### Arsenic-doped crystals that contain oxygen screened by maximum gap near the Fermi level

The task: among 9 arsenic-doped crystals that contain oxygen, find one whose maximum gap near the Fermi level is 2.8 eV, within 0.1 eV. We run PBEsol in Quantum ESPRESSO 7.5 for one crystal at a time.

Here is the change in volume per atom of each candidate, as found in earlier calculations.

```
candidate    crystal structure                      defect  change in volume (%)
NbPO5                   P4/nmm  As-doped, cell of 28 atoms                   1.9
SnO2                  I4_1/amd  As-doped, cell of 30 atoms                   4.5
Si3GeO8                    P-4  As-doped, cell of 24 atoms                   5.2
La3YO6                    P3m1  As-doped, cell of 30 atoms                   6.9
KBe2BO3F2                  R32  As-doped, cell of 36 atoms                   9.2
BaLi2MgP2O8                P-3  As-doped, cell of 42 atoms                   1.5
SiO2                        C2  As-doped, cell of 36 atoms                   0.6
TiP2O7                    Pa-3  As-doped, cell of 40 atoms                   0.5
TiSi3O8                   Immm  As-doped, cell of 36 atoms                  19.4
```

Earlier results give us a rule of thumb for arsenic-doped crystals that contain oxygen. When the change in volume per atom is larger, the maximum gap near the Fermi level is mostly smaller. This guides which candidate we try. Our first calculation is for As-doped TiSi3O8. It gives 0.6 eV. This is too low, so we go to a crystal with a smaller change in volume per atom. That is As-doped KBe2BO3F2, with 9.2 %. Its result is 2.8 eV. It meets the target within the tolerance. We have found our crystal.